Adjusting strain along [001] under uniaxial stress to reach a target mean nearest-neighbour distance in CdF2 (fluorite)

The question is: what strain along [001] under uniaxial stress brings the mean nearest-neighbour distance of CdF2 (fluorite) to 2.325 Å, to within 0.001 Å? The calculations use PET-MAD-S 1.6 in UPET. Runs can be done at -3, -2, -1 and 0 %, and at no other setting.

Starting at 0 %, the calculation gives 2.331 Å. The next run uses -1 % and gives 2.327 Å. This choice follows from two facts: the value so far is too high, and stretching a crystal usually moves its atoms apart.

Continuing in the same direction, we run at -3 %. The result is 2.321 Å. The linear estimate from the last two runs is about -1.7 %. At -2 %, the nearest available setting, the result is 2.324 Å. This lies within the tolerance around the target, and the search is complete after four runs.